Which of 13 crystals of four elements has a net spin moment per atom of 0.17 μB, within 0.04 μB? The net spin moment per atom is calculated with r2SCAN in the unnamed plane-wave code, one candidate at a time. The crystal structures were relaxed beforehand with PBE, a different method from the one used for the values here.

For each candidate, the density of states near the Fermi level is already known from previous calculations:

| candidate | structure | DOS within 0.2 eV of the Fermi level (states/eV per atom) |
|---|---|---|
| MnFeCo2Ni4 | Pmm2 | 0.68 |
| Mn2Ni4HgGe | R-3m | 0.70 |
| Mn3Ni3GeP2 | P-6 | 0.49 |
| Co3NiPtSi5 | P4mm | 0.29 |
| CrAlCuSb | P2_1 | 0.47 |
| Ca2TaRuO6 | I4/m | 0.27 |
| Sr2TiRuO6 | P4/mmm | 0.13 |
| Zn2Co6BN | P4/mmm | 0.50 |
| TiNbAl2Co4 | R-3m | 0.36 |
| Sc2Mn2N3Cl3 | P-6m2 | 0.14 |
| Cu2HgSiO4 | P-3m1 | 0.32 |
| ZrTi3VN5 | I4mm | 0.43 |
| TaCrMoC3 | P3m1 | 0.44 |

Within crystals of four elements, the net spin moment per atom has mostly been larger where the density of states near the Fermi level is higher, according to earlier results. This rule, limited to crystals of four elements, steers the choice of candidates.

For MnFeCo2Ni4, the first candidate, the calculated net spin moment per atom is 1.61 μB. Because this is too high, we try Sr2TiRuO6, which has a lower density of states near the Fermi level (0.13 states/eV per atom), and obtain 0.20 μB. This crystal is the one that was looked for, so the search ends here.